GeSbSe (Pnna): locating a target density as a function of biaxial strain in the (001) plane

For GeSbSe (Pnna), the biaxial strain in the (001) plane yielding a density of 5.23 g/cm³ to within 0.01 g/cm³ is sought. PBE+D3(BJ) calculations with VASP are used for this purpose. The search was confined to the discrete settings -1.5, -0.75, 0, +0.75 and +1.5 %.

The search is started at 0 %, where 5.26 g/cm³ is obtained. Because stretching a crystal usually lowers its density and the current value was too high, +0.75 % was chosen for the next run, giving 5.23 g/cm³. This result is within the tolerance, so the search was concluded.